We searched for the strain along [001] under uniaxial stress that brought the density of As (Cmce) to 5.779 g/cm³, within 0.008 g/cm³, using LDA calculations performed with VASP. The grid of settings comprised -1.5, 0, +1.5 and +3 % only.

The first run, at 0 %, gave 5.879 g/cm³. The run so far had given a value that was too high. The next setting, +1.5 %, was taken on the side indicated because stretching a crystal usually lowers its density. It yielded 5.827 g/cm³. According to a linear estimate based on the last two runs, the target lay at about +2.9 %. The next run was therefore made at +3 %, giving 5.780 g/cm³. This agreed with the target of 5.779 g/cm³ within the tolerance, and no more runs were needed after three runs.